# The volume per atom of Ag (fcc) as a function of the biaxial strain in the plane normal to [001]

The target is a volume per atom of 17.55 Å³ for Ag (fcc), with a tolerance of 0.04 Å³. The setting to be varied is the biaxial strain in the plane normal to [001]. All runs use r2SCAN in the unnamed code. The choice of setting is limited. A run can be made at -4.84, -2.4, -1.8, -1.12, 0, +1.43 and +4.88 % only.

The first run, at -1.8 %, gives 17.15 Å³. So far the result is too low. It is known that stretching a crystal usually gives it more volume. The search therefore moves to +1.43 %. The value there is 17.40 Å³. A straight line through the last two runs reaches the target at about +3.37 %. The nearest available setting is +4.88 %. It gives 17.57 Å³. This lies within the tolerance of the target, so the search ends.

The runs described so far are gathered in the table below, in their original order.

| strain (%) | volume per atom (Å³) |
|---|---|
| -1.8 | 17.15 |
| 1.43 | 17.40 |
| 4.88 | 17.57 |